# Finding a crystal with a set transverse speed of sound among crystals that contain sulfur

The target is a transverse speed of sound of 2.0 km/s, within 0.1 km/s. The candidates are 8 crystals that contain sulfur. Each run uses MACE-MPA-0+D3(BJ) in MACE 0.3.16 on one candidate. The table below lists the known mean atomic mass of each candidate.

```
candidate   structure  mean atomic mass (u)
Cd4TeSe2S          Cm                    96
KSbS2            R-3m                    56
AlGaIn2S6       P-6m2                    52
Ga4CdSb4S         R3m                    91
Cd3Hg3Se5S       P3m1                   114
CdHgSeS          P3m1                   106
Sn2SeS3          R-3m                    69
BeSnS2             Cm                    48
```

For crystals that contain sulfur, earlier results link mean atomic mass and transverse speed of sound. A higher value of one mostly comes with a lower value of the other. The choice of candidates follows this. The first run is for Sn2SeS3. It gives 2.4 km/s. Too high a value calls for a higher mean atomic mass. The next candidate is Ga4CdSb4S, at 91 u. The result is 2.0 km/s. This value is close enough to the target. No further crystal is checked.